This section finds the biaxial strain in the (100) plane that gives MgB2H8 (P4_2nm) a minimum direct gap of 5.847 eV. The tolerance is 0.004 eV. r2SCAN calculations in VASP are used. Runs are possible only at -1, -0.5, 0, +0.5 and +1 %.

The search begins at 0 %, which gives 5.824 eV. Too low. A second run at +0.5 % is needed to see the trend. It gives 5.845 eV. The target is met within the tolerance, and the search is complete.